The aim is to find, among 10 crystals that contain nitrogen, a crystal whose minimum direct gap is 1.645 eV to within 0.090 eV. The minimum direct gap was computed with PBE in GPAW 26.7.0, one candidate at a time. Before these calculations, the structures were relaxed with a different method, LDA.

We list below the mean atomic mass of all candidates, which is known beforehand.

```
candidate           mean atomic mass (u)
GaN (NiAs type)                    41.87
YGaBiN3 (P3m1)                     68.27
GaB2AsN2 (Cm)                      32.38
K2Zn3TeN2 (P6/mmm)                 53.74
BN (wurtzite)                      12.41
Y6ScInN8 (C2/m)                    50.33
KNO3 (Pnma)                        20.22
HfGe5N8 (I-4)                      46.69
ScAlN2 (P4/mmm)                    24.99
Sc5InN6 (P-3m1)                    35.30
```

Earlier results for crystals that contain nitrogen show that those with a higher mean atomic mass mostly have a smaller minimum direct gap. We use this to guide the choice of candidates. The first candidate is YGaBiN3, whose minimum direct gap comes out as 0.462 eV. The result falls short of the target, which points to a crystal with a lower mean atomic mass. For Y6ScInN8, with 50.33 u, the value is 0.733 eV. This is below the target, so we turned to GaN, whose mean atomic mass of 41.87 u is lower. Its result is 1.984 eV. A straight line through the last two results puts the target at a mean atomic mass of about 44.16 u. Of the candidates left, HfGe5N8 comes nearest (46.69 u), and it gives 1.704 eV. This crystal is the one we were looking for, and the search ends here.